**Choosing among crystals of three elements to match a set mean nearest-neighbour distance**

Which of 15 crystals of three elements has a mean nearest-neighbour distance of 1.652 Å, to within 0.060 Å? Calculations with PBE+SOC in the unnamed code, one candidate at a time, answer this. We already have the mean atomic mass for all the candidates. It is given in the table below.

| candidate | structure | mean atomic mass (u) |
|---|---|---|
| HfTi2N3 | P2_1/m | 52.71 |
| Zn2SeS | P3m1 | 60.45 |
| HfSi2O6 | C2 | 36.74 |
| Si3GeC2 | P3m1 | 30.15 |
| In2Sn2O7 | Fd-3m | 52.64 |
| TaMo2N3 | P-6m2 | 69.15 |
| TaMo2N3 | P-3m1 | 69.15 |
| HfTi2N3 | P-3m1 | 52.71 |
| ZrSiC2 | P6_3mc | 35.83 |
| HfTi2N3 | P2/m | 52.71 |
| CaY6Ag | P-6m2 | 85.17 |
| LiY6Ag | P-6m2 | 81.03 |
| Hf3TiO8 | I-42m | 59.28 |
| Al2GaSb3 | P3m1 | 81.49 |
| In2Si2O7 | Fd-3m | 36.16 |

Among crystals of three elements, a higher mean atomic mass has mostly gone with a larger mean nearest-neighbour distance in earlier results. We use this to choose the next candidate.

Starting with TaMo2N3 (P-6m2), the result is 2.191 Å. The result is too high. Choosing a lower mean atomic mass, we take In2Sn2O7, whose mean atomic mass is 52.64 u, and get 2.114 Å. Since the value is too high, a crystal with a lower mean atomic mass comes next. That is HfSi2O6, at 36.74 u, and it yields 1.666 Å. This is the crystal in question, found after three runs.